Which biaxial strain in the (0001) plane gives GaInS2 (P-3m1) the wanted volume per atom

The aim is the biaxial strain in the (0001) plane at which the volume per atom of GaInS2 (P-3m1) comes to 24.20 Å³, within 0.05 Å³. The runs use PBE+D3(BJ) in Quantum ESPRESSO. The accessible settings are limited to -1.5, -0.75, 0, +0.75 and +1.5 %.

Starting at 0 %, the value is 23.77 Å³. The current value is too low, and stretching a crystal usually gives it more volume. This points to +1.5 % as the next setting. It gives 24.23 Å³.

This matches the target within the tolerance. The search ends here, after two runs. Between the runs, interpolation gives about +1.402 % for a value of exactly 24.20 Å³.